We want to find the biaxial strain in the (0001) plane at which the strain normal to the plane of ScGe2SbTe5 (P3m1) comes to 1.53 %, to within 0.20 %, using rev-vdW-DF2 calculations in VASP 6.6.1. Only the settings -2, -1, +1 and +2 % are available for runs.

A first run at +1 % yields −0.80 %. Our current value was too low. Physics helps here: a crystal that is stretched in a plane usually gets thinner across it. That fixes the side of the next setting, −2 %, and the run there gave 1.61 %. That result falls inside the tolerance, and the search ends after two runs.